At which biaxial strain in the (100) plane does the static permittivity of ThCN (C2/m) reach 20.47, within 0.05? PBEsol calculations in the unnamed code answer this. The entries for this crystal cover -2, -1, 0 and +2 % and no other settings.

The search begins at 0 % with a result of 19.76.

Too low so far. A second run at +2 % fixes the direction and gives 20.46. This value is close enough to 20.47, so no further runs are needed. Total: two runs.